### Setting the biaxial strain in the (10-10) plane to reach a chosen mean nearest-neighbour distance in AlGaO3 (R-3)

This section looks at the mean nearest-neighbour distance of AlGaO3 (R-3). We look for the biaxial strain in the (10-10) plane where it equals 1.9104 Å, within 0.0020 Å. All runs use MACE-MPA-0 in MACE 0.3.16. Only the following settings are possible for the runs: -2.4, -1.2, 0, +1.2 and +2.4 %.

The first run is at 0 %. It gives 1.8965 Å.

It is known that stretching a crystal usually moves its atoms apart. The current value is too low, so the next setting was +2.4 %. This run gave 1.9091 Å. This is within the tolerance of the target, so the search ends.